### Biaxial strain in the (001) plane as a control on the Fermi velocity of Nb2SiC (P4/mmm)

The task was to find the biaxial strain in the (001) plane that brought the Fermi velocity of Nb2SiC (P4/mmm) to 6.08 ×10⁵ m/s, within 0.02 ×10⁵ m/s. Calculations were done with r2SCAN in Quantum ESPRESSO. The geometries used here came from an earlier relaxation with PBE. Only the settings -2, -1, 0, +1 and +2 % were accessible to the calculations.

The search began at +1 %, with a result of 5.96 ×10⁵ m/s. Too low, with no direction known from one run: the next run was at +2 % and gave 5.86 ×10⁵ m/s. A straight line through the last two runs reached the target at about -0.2 %. The nearest available setting was 0 %, which gave 6.08 ×10⁵ m/s. This was within the tolerance, and the search ended after three runs.